Among 11 films with (001) faces, one is sought whose ionisation energy equals 4.48 eV to within 0.10 eV. Candidates are calculated in turn with PBE, using VASP.

Listed below is the band gap of each candidate, as found in earlier calculations.

```
candidate     crystal structure              film  band gap (eV)
CsI3(001)                  Pnma             5.2 Å           2.09
CdAs(001)                  Pbca             4.1 Å           1.06
Ge(001)                 diamond  18.7 Å, H-capped           0.36
K3BrCl2(001)               Immm            20.7 Å           4.21
PbCO3(001)                 Pnma            17.1 Å           3.24
AlGaO3(001)                C2/m            11.2 Å           1.34
AlN(001)              rock salt             6.1 Å           3.17
YN(001)               rock salt            22.1 Å           0.17
LiCl(001)             rock salt            15.4 Å           5.88
YSc4N5(001)                I4/m             6.9 Å           0.24
LuN(001)              rock salt             7.1 Å           0.41
```

Earlier results for films with (001) faces show that those with a larger band gap mostly have a higher ionisation energy. This guides the choice of candidates.

1. The first calculation concerns YSc4N5(001), and the result is 3.38 eV.
2. The value lies below the target. The search therefore turns to CsI3(001), whose band gap of 2.09 eV is larger, and obtains 6.09 eV.
3. On a linear estimate from the two most recent results, the target corresponds to a band gap near 0.99 eV. The closest remaining candidate is CdAs(001), at 1.06 eV. Its result is 4.55 eV.

Its value lies within the tolerance, and this crystal is accordingly the one that was sought. The search required three runs.